At which biaxial strain in the (001) plane does the strain normal to the plane of MoGe2 (Pnma) reach 0.714 %, within 0.200 %? Calculations with PBEsol in GPAW are used to find it. The available settings are -3, -1.5, +1.5 and +3 %, and runs at any other setting are not possible.

A first calculation at +3 % yields −1.500 %.

Because a crystal that is stretched in a plane usually gets thinner across it, a value that is too low calls for a move toward +1.5 %. That run gives −0.769 %.

A linear estimate from the last two runs puts the target near −1.5 %. The next run is at −1.5 %, the closest setting available, and gives 0.846 %.

This is within the tolerance, and the search ends after three runs.

All runs from the text above, in order of execution, are collected in the table below.

```
strain (%)	normal strain (%)
3	-1.500
1.5	-0.769
-1.5	0.846
```